The question is at which biaxial strain in the (001) plane the mean nearest-neighbour distance of Sr2TiSnO6 (Fm-3m) reaches 2.140 Å, within 0.001 Å. Calculations with rigid-ion Morse in LAMMPS 22 Jul 2025 answer it. No settings other than -2, -1, 0, +1 and +2 % were accessible to the calculations.

The initial run at 0 % yields 2.138 Å. It is known that stretching a crystal usually moves its atoms apart. As the current value is too low, the next run uses +1 % and gives 2.140 Å. With this value inside the tolerance, no further runs are needed.